Among 9 crystals of space group C2/m, I wanted one with an effective electron mass of 2.334 mₑ, to within 0.080 mₑ. The effective electron mass was calculated with r2SCAN in GPAW 26.7.0 for one candidate at a time.

Earlier calculations already give the minimum direct gap for all candidates. Here they are:

| candidate | minimum direct gap (eV) |
|---|---|
| K5Br2Cl3 | 5.28 |
| SiGe3O8 | 3.07 |
| Cd2Sn3O8 | 1.85 |
| TiO2 | 3.40 |
| HfO2 | 5.79 |
| ZnPb2O3 | 2.32 |
| Sc5InN6 | 0.94 |
| ZrO2 | 5.18 |
| Mg2Ge3O8 | 4.35 |

For crystals of space group C2/m, earlier results point to a pattern: a larger minimum direct gap usually comes with a larger effective electron mass. That is what I went by here.

I began with K5Br2Cl3 and got 0.423 mₑ. Below the target, so I went to a larger minimum direct gap. HfO2 (5.79 eV) gives 2.393 mₑ. This crystal fits the target within the tolerance, and I stopped the search after two runs.